At which pressure does the mean nearest-neighbour distance of TiTa2Co9 (P4/mmm) come to 2.501 Å, within 0.002 Å? Calculations with PBEsol in VASP are used to answer this. Runs are possible at 0, 2.5, 5, 7.5 and 10 GPa only, so the answer has to be one of these settings.

The first run, at 0 GPa, gives 2.508 Å.

It is known that pressure usually brings the atoms closer together. With the current value too high, this points to 5 GPa, and the result there is 2.492 Å.

The last two runs, joined by a straight line, point to about 2.2 GPa. The run is made at 2.5 GPa, the nearest available setting, with a result of 2.500 Å.

This meets the target of 2.501 Å: at 2.5 GPa, the value is 2.500 Å, after three runs.